Locating a crystal with a chosen Debye temperature among crystals of space group P-6m2 that contain tin

We searched 10 crystals of space group P-6m2 that contain tin for a Debye temperature of 254 K (within 4 K). The Debye temperature of each candidate was computed in turn with PBEsol in VASP. Each candidate's mean nearest-neighbour distance is already available from earlier calculations, and we list these values here.

| candidate | mean nearest-neighbour distance (Å) |
|---|---|
| Sn2SbCl | 3.071 |
| InCu2Sn | 2.587 |
| Cu3Ag3Sn2 | 2.770 |
| RbSn2AsBr2 | 3.113 |
| Sn2SbI | 3.139 |
| CsSn2AsBr2 | 3.140 |
| Sn2SbBr | 3.097 |
| KSnPBr2 | 2.776 |
| KSn2AsBr2 | 3.069 |
| Cu2SnBi | 2.610 |

In earlier results for crystals of space group P-6m2 that contain tin, candidates with a larger mean nearest-neighbour distance mostly had a lower Debye temperature, so we let the mean nearest-neighbour distance steer the search.

We begin with CsSn2AsBr2, whose Debye temperature comes out at 163 K. The result falls short of the target, which points to a smaller mean nearest-neighbour distance. We therefore take Cu2SnBi (2.610 Å) and obtain 233 K. This is too low, so we turn to a crystal with a smaller mean nearest-neighbour distance: InCu2Sn, whose mean nearest-neighbour distance is 2.587 Å. It gives 252 K. InCu2Sn meets the target with 252 K, after three runs.